**Matching a wanted electron affinity within films with (110) faces**

The task is to find an electron affinity of 0.990 eV, within 0.200 eV, among 16 films with (110) faces. Candidates are calculated one at a time using r2SCAN+rVV10 in the unnamed code.

The table lists the band gap for each candidate, taken from earlier calculations.

```
candidate        crystal structure                    film  band gap (eV)
Cs2PtBr6(110)                    –  8 Å, Br at the surface           1.85
CaF2(110)                 fluorite                  15.1 Å           6.49
MgO(110)                 rock salt                  11.9 Å           2.66
Ba2YNbO6(110)                Fm-3m                   6.0 Å           2.68
Cs3AlF6(110)                 Fm-3m                   6.5 Å           5.72
HfO2(110)                 P4_2/mnm                   6.9 Å           4.52
ScN(110)               zinc blende                   5.1 Å           1.41
BeO(110)                  P4_2/mnm                  11.4 Å           2.16
NaGe2N3(110)                Cmc2_1                  15.1 Å           2.61
Ti3Pb2O8(110)                 C2/m                  16.0 Å           2.29
GaP(110)               zinc blende                  15.6 Å           1.33
Cs2PtH2Br4(110)                  –   8 Å, H at the surface           2.80
InAgS2(110)                 Pna2_1                  10.6 Å           1.13
PbSe(110)                rock salt                  13.2 Å           1.16
Cs2PtI2Br4(110)                  –   8 Å, I at the surface           1.04
TiNiGe(110)           half-Heusler                  11.9 Å           0.28
```

In earlier results for films with (110) faces, the band gap and the electron affinity mostly moved in opposite directions, with a larger band gap matching a smaller electron affinity. This informs which candidate comes next.

1. The first result, for Cs2PtH2Br4(110), is 2.904 eV.
2. Since the value is above the target, we turn to Cs3AlF6(110), with a larger band gap of 5.72 eV. It returns 0.905 eV.

That meets the target of 0.990 eV within the tolerance. The search ends here, after two runs.